# The surface energy across films that contain yttrium and the search for a target value

We search 13 films that contain yttrium for a surface energy of 1.939 J/m². The tolerance is 0.050 J/m². Candidates are calculated one at a time with MACE-MPA-0 in MACE 0.3.16.

Previous calculations already give one property for each candidate. That property is the mean nearest-neighbour distance. The table shows it.

```
candidate       crystal structure    film  mean nearest-neighbour distance (Å)
YZnAsO(100)                P4/nmm   7.9 Å                               2.3155
Y2ScGaN4(010)                  Cm   4.9 Å                               2.1146
NaLiY2Se4(010)               C2/m   4.1 Å                               2.6444
YAlO3(11-20)                 R-3c  10.5 Å                               1.9506
Y2BiO2(101)                I4/mmm   3.7 Å                               2.3640
YTe(11-20)              NiAs type   6.4 Å                               3.0109
YNi2B2C(100)               I4/mmm   3.5 Å                               1.8196
YZnPO(11-20)                 R-3m   5.8 Å                               2.2843
YScInN3(010)                 Imm2   9.5 Å                               2.2752
Y2ScNbO7(010)                  Cm   4.8 Å                               1.9716
YMgTl(10-10)                P-62m   6.5 Å                               2.9779
YInN2(110)                 P4/mmm   7.2 Å                               2.3611
YNi2Ge2(100)               I4/mmm   8.1 Å                               2.4589
```

The trend holds within films that contain yttrium. Earlier results link a larger mean nearest-neighbour distance to a lower surface energy in most cases. So the mean nearest-neighbour distance guides the choice. We start with NaLiY2Se4(010). The result is 0.563 J/m². We are below the target. We pick a crystal with a smaller mean nearest-neighbour distance. That is YNi2B2C(100), with 1.8196 Å, and it gives 1.931 J/m². This crystal is the one sought. The search took two runs.